## Target band gap: a search through crystals that contain sulfur

Task: find which of 10 crystals that contain sulfur had a band gap of 2.5 eV, within 0.1 eV. The band gap was calculated with HSE06@PBE in GPAW 26.7.0, one candidate at a time. The calculations started from structures already relaxed with PBE.

The table gives the known mean atomic mass of every candidate.

| candidate | mean atomic mass (u) |
|---|---|
| GaInAg2S4 (I-4) | 66 |
| Mg2Zn3Hg3S8 (P3m1) | 69 |
| LiYS2 (R-3m) | 40 |
| MgBe2Pb2S5 (C2/m) | 62 |
| NaSbSeS (R3m) | 64 |
| InS (I4/mcm) | 73 |
| Ca2Zn2SeS3 (P3m1) | 48 |
| CdPb5Se2S4 (C2/m) | 120 |
| Zn3Se2S (P3m1) | 64 |
| Au2SiS3 (Cc) | 86 |

The next candidate was chosen using earlier results for crystals that contain sulfur, in which a higher mean atomic mass mostly came with a smaller band gap. Run 1 was on NaSbSeS. The band gap came to 1.4 eV. The last result was below the target. Next was LiYS2, chosen for its lower mean atomic mass of 40 u, and it gave 3.0 eV. A straight line through the last two results put the target at a mean atomic mass of about 48 u. Of those left, Ca2Zn2SeS3 came nearest (48 u) and gave 2.5 eV. The value fell within the tolerance, so the search ended with this crystal.